Among 10 crystals of space group Imm2, which one has a minimum direct gap of 4.3 eV, to within 0.2 eV? Candidates are calculated one after the other with r2SCAN+rVV10 in VASP 6.6.1. The geometries were taken from an earlier relaxation carried out with PBEsol. The known values of mean atomic mass for the candidates are given below.

| candidate | mean atomic mass (u) |
|---|---|
| YScInN3 | 48.5 |
| BaCaZr2O6 | 45.6 |
| AlIn2As3 | 80.2 |
| GaIn2As3 | 87.4 |
| Al3SbAs2 | 58.8 |
| AlIn2Sb2P | 88.5 |
| YScAlN3 | 33.8 |
| AlIn2Sb2As | 95.8 |
| YScGaN3 | 40.9 |
| LaScAl2O6 | 33.4 |

Previous calculations on crystals of space group Imm2 show a tendency for the minimum direct gap to be smaller when the mean atomic mass is higher. This tendency informs the choice of the next candidate. Starting with AlIn2Sb2As, the result obtained is 0.4 eV. The value lies below the target. The search therefore moves to LaScAl2O6, whose mean atomic mass of 33.4 u is lower, and obtains 4.2 eV. This is the crystal that was sought, and the search concludes here.